Calculations with PBE in GPAW 26.7.0 are used to find the thickness of a film with (110) faces that brings the ionisation energy of MgTe (zinc blende) to 5.813 eV within 0.002 eV. Only the following settings can be evaluated: 6.9, 11.5, 16.1 and 20.7 Å.

An initial run is made at 11.5 Å and gives 5.797 eV.

The result lies below the target. To establish the direction, a second run is carried out at 6.9 Å, which yields 5.684 eV.

The previous change moved away from the target. A run on the other side, at 16.1 Å, gives 5.814 eV.

With 5.814 eV at 16.1 Å, the result lies within the tolerance, and the search is concluded after three runs.